What biaxial strain in the (001) plane brings the volume per atom of ZrCuSi2 (P4/nmm) to 15.41 Å³, within 0.03 Å³? This was settled by calculations with PBE, using the unnamed code. The settings at which runs are possible are limited to -3, -2, -1 and 0 %.

The first run, at 0 %, gave 15.62 Å³.
The run so far gave a value that is too high, and stretching a crystal usually gives it more volume. This points towards -1 %, which was run next and gave 15.46 Å³.
This moved toward the target but not far enough, and the next run was made further on, at -2 %. It gave 15.32 Å³.
The search ended without a suitable setting. The results for -2 % and -1 %, which are neighbours among the available settings, enclose the target of 15.41 Å³, yet both lie outside the tolerance. -1 % comes closest, at 15.46 Å³, and linear interpolation between the two gives about -1.4 % for the target.